This section follows a search among 10 crystals of space group R3m for an effective electron mass of 0.28 mₑ, within 0.01 mₑ, in which the candidates are calculated one at a time with PBE in the unnamed code. As a starting point, the following table lists the minimum direct gap for each candidate, as known from earlier calculations.

| candidate | minimum direct gap (eV) |
|---|---|
| Hf4SeS7 | 0.555 |
| Zr4SeS7 | 0.386 |
| Si6SnC7 | 2.434 |
| ZrSi6C7 | 1.008 |
| Sc3AlGaN5 | 1.573 |
| GaIn4P5 | 0.372 |
| Al7As6P | 1.857 |
| Zn2Al2CdO6 | 0.754 |
| YSc3InN5 | 1.360 |
| HfSi7C8 | 1.135 |

Earlier results for crystals of space group R3m show that those with a larger minimum direct gap mostly have a larger effective electron mass as well, and this guides the choice among the candidates.

The first candidate is Sc3AlGaN5, whose effective electron mass comes out as 0.40 mₑ. This is too high, so a crystal with a smaller minimum direct gap comes next: ZrSi6C7, whose minimum direct gap is 1.008 eV. It gives 0.84 mₑ. The result for ZrSi6C7 departs from the target, against the rule of thumb, which makes clear that the minimum direct gap is not all that counts. The search proceeds nonetheless. To bring the result down, a crystal with a smaller minimum direct gap is chosen, namely GaIn4P5 at 0.372 eV, and it yields 0.05 mₑ. A linear estimate through the last two points gives a minimum direct gap of about 0.557 eV for the target. The remaining candidate closest to this is Hf4SeS7, with 0.555 eV, and the calculation gives 0.31 mₑ. On a linear estimate from the last two results, the target corresponds to a minimum direct gap of roughly 0.534 eV. The closest remaining candidate is Zr4SeS7, at 0.386 eV, which yields 0.29 mₑ. That agrees with 0.28 mₑ within the tolerance, so this crystal is the one we were looking for.